The share of C replaced by Si at which C (diamond) reaches a given density

This part of the data set asks at which share of C replaced by Si the density of C (diamond) reaches 2.34 g/cm³, within 0.06 g/cm³. The answer comes from calculations with MEAM in LAMMPS 22 Jul 2025. Calculations exist at 0, 50, 75 and 100 %. Settings in between were not run.

The first run, at 75 %, gives 2.62 g/cm³. The value is above the target, and a single run does not show the direction to take. A second run at 0 % gives 3.55 g/cm³. Following a straight line through the two most recent runs, the target would be met at roughly 98 %. At 100 %, the nearest setting, the result is 2.33 g/cm³. This is within the tolerance, and the search ends after three runs.